Selecting a crystal by ionisation energy among films with (110) faces

Among 10 films with (110) faces, a crystal with an ionisation energy of 4.1 eV, within 0.1 eV, is sought. Each ionisation energy comes from an AM05 calculation in SIESTA, done one candidate after another. From earlier calculations, the band gap is known for every candidate:

| candidate | crystal structure | film | band gap (eV) |
|---|---|---|---|
| RbNaHI(110) | P4mm | 9.2 Å | 3.38 |
| ZnCl2(110) | I-42d | 8.3 Å | 3.87 |
| ZnSnSb2(110) | I-42d | 8.8 Å | 0.17 |
| CsRbI2(110) | – | 11 Å, Rb at the surface | 3.69 |
| CsI(110) | – | 11 Å, Cs at the surface | 3.89 |
| Ba2PtH6(110) | Cmce | 10.9 Å | 2.09 |
| YSc2N3(110) | I4/mmm | 4.6 Å | 0.26 |
| ZrNF(110) | half-Heusler | 3.6 Å | 3.48 |
| NaHO(110) | P2_1/m | 9.4 Å | 3.29 |
| BaO(110) | rock salt | 5.9 Å | 0.99 |

Guiding the choice here is a trend from earlier results for films with (110) faces, in which a larger band gap mostly comes with a higher ionisation energy. YSc2N3(110) is the first candidate. Its ionisation energy is 2.6 eV. Since the result is too low, Ba2PtH6(110) is chosen for its larger band gap (2.09 eV). It gives 3.5 eV. Using a straight line through the last two results, the target band gap is about 3.31 eV. Among the remaining candidates NaHO(110) is closest, at 3.29 eV, and yields 4.1 eV. This matches the target of 4.1 eV within the tolerance, and after three runs the crystal sought has been found.